The task is to find, among 12 crystals of space group P3m1, one whose mean nearest-neighbour distance is 2.4404 Å to within 0.0300 Å. Each candidate is calculated separately with r2SCAN+D3(BJ) in VASP 6.6.1. Each candidate's mean atomic mass is already available, as the table shows.

| candidate | mean atomic mass (u) |
|---|---|
| Ge2PbC3 | 64.7 |
| NbMoSeS3 | 60.7 |
| Al3B5N8 | 15.4 |
| Ga2Ag2TeSe3 | 90.0 |
| Mo2SeS3 | 61.2 |
| Mo2Se3S | 76.8 |
| CdHgS2 | 94.3 |
| HfWSe3S | 105.2 |
| Al2InAsP4 | 46.0 |
| HgSbAs | 132.4 |
| Al2AsN | 35.7 |
| Re2Mo2SeS7 | 72.3 |

In crystals of space group P3m1, as earlier results show, the mean nearest-neighbour distance is mostly larger where the mean atomic mass is higher. This points to which candidate to take.

First, Al2InAsP4 is calculated. The result is 2.3751 Å. To bring the value up, we pick a crystal whose mean atomic mass is higher: Mo2SeS3, at 61.2 u. The result is 2.4227 Å. This crystal meets the target of 2.4404 Å within the tolerance, so it is the one we wanted.